We determine, through calculations with PBEsol in VASP, the thickness of a film with (10-10) faces at which the minimum direct gap of AlN (wurtzite) equals 2.89 eV within 0.01 eV. Because the runs could be performed only at 8.1, 10.8, 13.5 and 16.2 Å, the search for the wanted value is restricted to these settings.

The search opens with a run at 8.1 Å, which gives 2.65 eV. With the first run at a limit of the range and its value too low, the search could move in one direction only. It turned next to 10.8 Å, and the result was 2.76 eV. Continuing in the same direction, a run at 13.5 Å gives 2.85 eV, since the last step had not gone far enough. The previous step moved toward the target without reaching it, so we continue to 16.2 Å, which yields 2.89 eV. The result falls within the tolerance, which ends the search after four runs.

All of these runs are collected in the following table in the order in which they were carried out.

\begin{tabular}{lr}
\hline
thickness (Å) & minimum direct gap (eV) \\
\hline
8.1 & 2.65 \\
10.8 & 2.76 \\
13.5 & 2.85 \\
16.2 & 2.89 \\
\hline
\end{tabular}